Here we search for the share of Al replaced by Ga that gives ScAl2InO6 (R3) a mean nearest-neighbour distance of 1.951 Å, with a tolerance of 0.002 Å, by running SevenNet-0 calculations in SevenNet 0.13.0. Runs are available at 0, 25, 50, 75 and 100 % and at no other settings.

To begin, we try 100 %. The result is 1.984 Å. The value from the first run, made at the end of the range, is too high. The remaining settings all lie on one side, so 50 % comes next. It yields 1.960 Å.

Drawing a straight line through the last two results, we expect the target near 31 %. We run at 25 %, the closest setting we can use, and get 1.950 Å. This result is close enough to the target, so the search stops after three runs.